### Searching crystals of four elements for a target effective electron mass

The task is to find, among 11 crystals of four elements, one with an effective electron mass of 0.12 mₑ within 0.03 mₑ. Candidates are calculated one after another using PBEsol+D3(BJ) in SIESTA.

The following table gives the minimum direct gap for each candidate, as found in earlier calculations.

| candidate | minimum direct gap (eV) |
|---|---|
| Mg3BeHg3Te7 (R3m) | 0.563 |
| BaCaC2O6 (R-3m) | 4.298 |
| BaCdC2O6 (R-3m) | 2.732 |
| K2LiBiCl6 (P4/mmm) | 1.343 |
| Zn2HgTe2Se (I-4m2) | 0.381 |
| Rb2LiBiCl6 (P4/mmm) | 1.123 |
| NaZnHBr2 (Pmmm) | 2.438 |
| SrCa2P2O8 (R-3m) | 5.403 |
| AlGa2InO6 (Cm) | 2.268 |
| Al4SbAs2P (Amm2) | 0.639 |
| Mg2ZnCdSe4 (P3m1) | 1.468 |

In earlier results for crystals of four elements, crystals with a larger minimum direct gap have usually had a larger effective electron mass. The search makes use of this trend. The search begins with AlGa2InO6, for which the result is 0.24 mₑ. The value lies above the target, and the next choice is therefore Mg2ZnCdSe4, with a smaller minimum direct gap of 1.468 eV. Its result is 0.13 mₑ. This time the target is met: Mg2ZnCdSe4 gives 0.13 mₑ. In total, two runs were needed.